## Screening crystals of space group R-3m for a desired formation energy

Calculations with revPBE in SIESTA 5.4.2 are used to find, among 8 crystals of space group R-3m, a crystal with a formation energy of -0.5501 eV/atom, within 0.0600 eV/atom. The candidates are treated one at a time. The table below gives the mean atomic mass of the candidates, known before the search begins.

```
candidate  mean atomic mass (u)
Ni2Cu2Ir                   87.3
CuPt                      129.3
CsAuF2                     92.0
CsAgF2                     69.7
CsCuF2                     58.6
CdPbS2                     95.9
CdPbSe2                   119.4
HfTaC2                     95.9
```

Earlier results for crystals of space group R-3m show that those with a higher mean atomic mass mostly also have a higher formation energy. This tendency guides the choice of candidates here.

The calculation for CsCuF2, taken first, gives -1.7485 eV/atom.

Since the result falls short of the target, the next candidate is chosen with a higher mean atomic mass. This is CdPbS2, with a mean atomic mass of 95.9 u, and its calculation yields -0.5515 eV/atom.

The target is met by CdPbS2, at -0.5515 eV/atom, after two runs in total.